## Finding the strain along [0001] under uniaxial stress that gives TeSeO6 (R-3) a target volume per atom

This search asks at which strain along [0001] under uniaxial stress the volume per atom of TeSeO6 (R-3) reaches 10.48 Å³, within 0.01 Å³. r2SCAN calculations in the unnamed code answer it. Runs exist only at the following settings: -1.2, 0, +1.2 and +2.4 %.

Starting at 0 %, the calculation gives 10.44 Å³. The current value is too low, and stretching a crystal usually gives it more volume. The search therefore continues with +2.4 %, where it finds 10.51 Å³.

Drawing a straight line through the last two results, we expect the target at about +1.4 %. The run at +1.2 %, the nearest option, yields 10.47 Å³. The target, 10.48 Å³, is reached within the tolerance, and the search stops.